### Finding a crystal with a set minimum optical phonon frequency among crystals of space group Cm

The question is which of 15 crystals of space group Cm has a minimum optical phonon frequency of 42.3 cm⁻¹, within 4.0 cm⁻¹. I answer it by calculating the candidates one after another with PET-OMat-S in UPET. For each candidate, the bulk modulus from earlier calculations is listed below.

| candidate | bulk modulus (GPa) |
|---|---|
| Al5Ni2Cu2Ir | 140.0 |
| Ni3Sn2Sb2 | 98.0 |
| Si2GeSn5 | 43.8 |
| Ga3In4AsP6 | 62.5 |
| GaB4P5 | 128.3 |
| Hg6Te5S | 34.5 |
| Ni3Au2Sn2 | 114.7 |
| Ni7RuSi8 | 169.0 |
| Ge2SnPb | 39.9 |
| Nb3CrC2 | 208.1 |
| Ge2PbTe2Se | 30.6 |
| Ga5InSb3P3 | 53.1 |
| Zn2Hg3Se2S3 | 51.6 |
| Ba4Y2ScAlSe10 | 29.4 |
| CaCu2SnSe3S | 48.9 |

I used a trend from earlier results for crystals of space group Cm. Those with a higher bulk modulus mostly also have a higher minimum optical phonon frequency.

First I calculated Ge2SnPb, and the minimum optical phonon frequency is 23.7 cm⁻¹. Since the result is too low, I moved to Ga3In4AsP6, whose bulk modulus is higher at 62.5 GPa. The result is 57.3 cm⁻¹. Drawing a straight line through the two latest results suggests a bulk modulus of roughly 52.4 GPa. The closest remaining crystal is Ga5InSb3P3, at 53.1 GPa, which yields 43.2 cm⁻¹. With this result, I have found the crystal I was looking for, after three runs.